**Search over strain along [010] under uniaxial stress for a target mean nearest-neighbour distance in Nb12Al3In (Pmmm)**

Sought here is the strain along [010] under uniaxial stress that gives Nb12Al3In (Pmmm) a mean nearest-neighbour distance of 2.626 Å within 0.001 Å. The values come from r2SCAN in VASP. At settings other than -1.5, -0.75, 0, +0.75 and +1.5 %, no runs can be done.

Starting at −0.75 % yields 2.621 Å.

With the value below target and no direction yet known, a run at 0 % follows and yields 2.617 Å.

From the last two results, a straight line suggests roughly −1.69 %. The nearest choice is −1.5 %, which gives 2.626 Å.

The target of 2.626 Å is met within the tolerance, and the search is complete after three runs.